## A target effective electron mass among crystals that contain magnesium

We look for an effective electron mass of 0.355 mₑ, to within 0.010 mₑ, among 14 crystals that contain magnesium, calculating the candidates one by one with PBE in CP2K 2026.2. The calculations start from structures that had already been relaxed with PBEsol.

Earlier calculations provide the band gap of every candidate. We collect them in the following table.

```
candidate	structure	band gap (eV)
Mg3ZnSi4N8	P1	3.8
MgGeO3	C2/m	2.4
Lu2MgO4	I4/mmm	3.3
MgZn7O8	Pm	1.0
MgZnCd4Te4Se2	P3m1	0.6
Mg4SiPbO8	F-43m	2.0
Mg5SeS4	R3m	2.6
Mg4ZnCdO6	C2/m	2.2
MgHf2ZnAl8N12	Cm	3.6
Mg3ZnO4	C2/m	3.2
MgZn5Te6	R3	1.3
MgCd2Te2Se	P3m1	0.6
MgFePbH6	F-43m	0.7
MgZn7Te8	Pm	1.3
```

Previous results for crystals that contain magnesium point to a simple trend, in which those with a larger band gap mostly also have a larger effective electron mass. The choice of candidates follows this trend.

Starting with Mg3ZnO4, we get 0.308 mₑ.

The result is below the target, so we pick a crystal with a larger band gap. MgHf2ZnAl8N12, at 3.6 eV, gives 0.403 mₑ.

A linear estimate from the last two results places the target near a band gap of 3.4 eV. The closest remaining candidate is Lu2MgO4, at 3.3 eV, which gives 0.347 mₑ.

This is the crystal we were looking for, and the search ends here.